**Selecting a candidate by band gap from crystals of four elements**

Using GPAW with PBEsol, 11 crystals of four elements are screened one at a time for a band gap of 2.33 eV, within 0.20 eV.

Below are the candidates with their formation energy, obtained in earlier calculations.

| candidate | structure | formation energy (eV/atom) |
|---|---|---|
| LaYTa2O8 | P2 | −3.2933 |
| ZrHf2GeO8 | I-42m | −3.0986 |
| SrZnNF | P4/nmm | −1.5898 |
| Ag2GePbSe4 | I-4 | −0.1719 |
| Sr2ZrPbO6 | I4/m | −2.5867 |
| HfFe2PbO6 | R3 | −1.8282 |
| InAgGe2O6 | R-3 | −1.3531 |
| CsRbHfF6 | P3m1 | −3.4240 |
| CsLuSeS | P2_1/m | −1.7639 |
| ZnCd2Te2S | I-4m2 | −0.4505 |
| Sc2CdAuGe2 | Pmm2 | −0.5512 |

Guided by earlier results for crystals of four elements, where a higher formation energy mostly came with a smaller band gap, the search picks candidates accordingly.

1. A first calculation for ZrHf2GeO8 returns 4.23 eV.
2. The value is above target. A higher formation energy should help, so HfFe2PbO6 (formation energy −1.8282 eV/atom) was run next and gives 0.85 eV.
3. The next choice follows a straight line through the last two results, which reaches the target at a formation energy near −2.3845 eV/atom. Nearest remaining is Sr2ZrPbO6 (−2.5867 eV/atom), with 2.44 eV.

Since this crystal fits, the search stops after three runs.